Which of 9 crystals of space group I-42m that contain sulfur has an elastic constant C33 of 97.9 GPa within 1.0 GPa? Elastic constant C33 is calculated one candidate at a time with r2SCAN in GPAW 26.7.0. From previous calculations, the candidates have the following mean nearest-neighbour distances:

| candidate | mean nearest-neighbour distance (Å) |
|---|---|
| Be2GaCuS4 | 2.176 |
| AlCd2AgS4 | 2.371 |
| CdAg2SiS4 | 2.298 |
| InCd2CuS4 | 2.401 |
| Zn2AlAgS4 | 2.314 |
| Na2CdSiS4 | 2.338 |
| GaInAg2S4 | 2.390 |
| SrLi2GeS4 | 2.394 |
| Zn2InCuS4 | 2.337 |

In earlier results for crystals of space group I-42m that contain sulfur, mean nearest-neighbour distances and elastic constants C33 mostly move in opposite directions: a larger mean nearest-neighbour distance usually means a lower elastic constant C33. This guides the choice.

Candidate 1 is GaInAg2S4, with an elastic constant C33 of 87.3 GPa. Below the target, so a smaller mean nearest-neighbour distance is tried next. AlCd2AgS4, at 2.371 Å, gives 75.5 GPa. For AlCd2AgS4 the value went the wrong way, so mean nearest-neighbour distance is not the only factor. Continuing. Since the result falls short, the next pick has a smaller mean nearest-neighbour distance: Zn2AlAgS4 at 2.314 Å, yielding 97.9 GPa. Done after three runs: Zn2AlAgS4 reaches 97.9 GPa.